Here the biaxial strain in the (001) plane serves as the setting to be tuned. The goal is a minimum direct gap of 2.11 eV for PbTiO3 (P4mm), within 0.03 eV, as calculated with RPBE in PySCF 2.15.1. Structural relaxation preceded these calculations and was done with PBEsol. Each calculation must use one of the settings -1, 0, +1 and +2 %. Settings outside this list are not available.

Starting at 0 %, the calculation returns 2.31 eV. The value exceeds the target. A second setting, +1 %, is tried to see how the result responds. It gives 2.09 eV. The target was 2.11 eV, and this result lies within the tolerance. The search therefore ends.